The target for MgCd2SnO4 (P4mm) is a band gap of 0.397 eV, within 0.010 eV. The setting to find is the pressure, and PBE+D3 calculations in Quantum ESPRESSO are used for it. Before the calculations, each structure was relaxed with PBE. Calculations can be done at 0, 2.5, 5, 7.5 and 10 GPa and at no other setting.

A first run at 0 GPa comes out at 0.239 eV.

We started at the end of the range, and the result came out too low. That leaves settings on one side only. Next is 5 GPa, which gives 0.319 eV.

Drawing a straight line through the last two results gives roughly 9.9 GPa. The nearest setting we can use is 10 GPa, and it gives 0.465 eV.

Going by a straight line through the last two results, the target should be near 7.7 GPa. At 7.5 GPa, the nearest setting, we get 0.393 eV.

That is within the tolerance, so the search stops here.